Goal: a formation energy of -0.487 eV/atom, within 0.080 eV/atom, among 11 crystals of space group I-4m2. Method: PBE in Quantum ESPRESSO 7.5, applied to one candidate after another. For each candidate, earlier calculations provide the mean nearest-neighbour distance. These values are collected below.

```
candidate	mean nearest-neighbour distance (Å)
SnBi2Te4	3.148
Zn4CdTe5	2.698
GeBi2Te4	3.060
PbBi2Te4	3.143
ZnHg2Te2Se	2.711
Sc2InBN4	1.861
TiVO4	1.928
CaMgTa2N4	2.204
Mg2CdO3	2.037
In3AsP2	2.601
Al5AsP4	2.397
```

We know something from earlier results. In crystals of space group I-4m2, the formation energy is mostly higher when the mean nearest-neighbour distance is larger. The search uses this.

Starting with Al5AsP4, we obtain -0.603 eV/atom. We are below the target. We pick a crystal with a larger mean nearest-neighbour distance. That is Zn4CdTe5, with 2.698 Å, and it gives -0.464 eV/atom. The target was -0.487 eV/atom. This crystal meets it, so the search stops here.